### Finding the biaxial strain in the (001) plane that gives LiTi2O4 (spinel) a chosen strain normal to the plane

Using PBEsol in VASP 6.6.1, we vary the biaxial strain in the (001) plane for LiTi2O4 (spinel) until its strain normal to the plane comes to 1.06 %, within 0.20 %. The set of possible settings is limited to -1.5, -0.75, +0.75 and +1.5 %.

We start at +0.75 % and obtain −0.76 %. Our value is too low. It is known that a crystal that is stretched in a plane usually gets thinner across it. Following that, we try −0.75 % and obtain 0.76 %.

That moved toward the target but not far enough. The next run, at −1.5 %, gives 1.52 %. Between −1.5 % and −0.75 % the result crosses the target of 1.06 %, yet neither setting is close enough. The best we can offer is −0.75 %, which gives 0.76 %. Interpolating linearly between the two gives an estimate of about −1.05 %.